Which of 10 crystals that contain tellurium has an effective hole mass of 0.32 mₑ, within 0.01 mₑ? The effective hole mass is calculated one candidate at a time with WC in GPAW. The geometries used here come from a prior PBEsol relaxation.

The following table gives the band gap of every candidate. The values come from earlier calculations.

```
candidate     structure  band gap (eV)
Mg2Cd2Te2SeS       Pmm2           1.09
Zn6Te3Se2S           Pm           0.92
Zn5Te4Se            I-4           1.16
Cd4Te2SeS          Pmm2           0.38
SrTe          rock salt           1.62
Zn6TeS5            P31m           1.68
In2Te5             I4/m           0.74
Zn2Cd4Te3S3          C2           0.54
ZnCd2Te3             C2           0.76
GaInTe5             I-4           0.78
```

The choice is guided by earlier results for crystals that contain tellurium. In these, the effective hole mass is mostly larger where the band gap is larger. Mg2Cd2Te2SeS is calculated first. The effective hole mass is 0.30 mₑ. To bring the value up, a crystal with a larger band gap is chosen. This is Zn5Te4Se (1.16 eV), which gives 0.19 mₑ. The result for Zn5Te4Se moved away from the target, against the rule of thumb. The band gap is not all that counts. The search continues. To bring the value up, a crystal with a larger band gap is chosen. This is Zn6TeS5 (1.68 eV), which gives 0.38 mₑ. A linear estimate from the last two results gives a band gap of about 1.52 eV. The closest remaining candidate is SrTe (1.62 eV), which gives 0.33 mₑ. This crystal is the one that was looked for.